**The band gap we want: a search through crystals of three elements**

I search 10 crystals of three elements for a band gap of 0.983 eV, within 0.100 eV. Each candidate gets its own HSEsol calculation in VASP 6.6.1. These values use structures that I first relax with LDA. I start from the known mean atomic mass of the candidates, listed here.

| candidate | structure | mean atomic mass (u) |
|---|---|---|
| Pb2TeSe | P4/mmm | 155.24 |
| Hg2SnSe4 | I-4 | 119.40 |
| HgCdSe2 | P-4m2 | 117.74 |
| Zr3TiS8 | Pmm2 | 48.17 |
| YScO3 | P3m1 | 36.37 |
| Zr3TiO8 | Pmm2 | 37.46 |
| CsLiO | P6_3/mmc | 51.95 |
| Zr3TiSe8 | Pmm2 | 79.44 |
| ScAlN2 | R3m | 24.99 |
| ZnSnSb2 | I-42d | 106.90 |

Among crystals of three elements, a higher mean atomic mass mostly goes with a smaller band gap, according to earlier results. That guides which candidate I try. The first candidate is Zr3TiS8, with a band gap of 1.266 eV. That is too high, so I take a crystal with a higher mean atomic mass next: CsLiO, whose mean atomic mass is 51.95 u. It gives 2.979 eV. Against the rule of thumb, CsLiO takes me further from the target. Clearly more than the mean atomic mass matters. Since the result lies above the target, I pick ZnSnSb2, whose mean atomic mass is higher at 106.90 u. It gives 0.657 eV. The result falls short, so a crystal with a lower mean atomic mass comes next. For Zr3TiSe8 (79.44 u) I get 0.923 eV. This meets the target 0.983 eV within the tolerance, and the search ends with this crystal.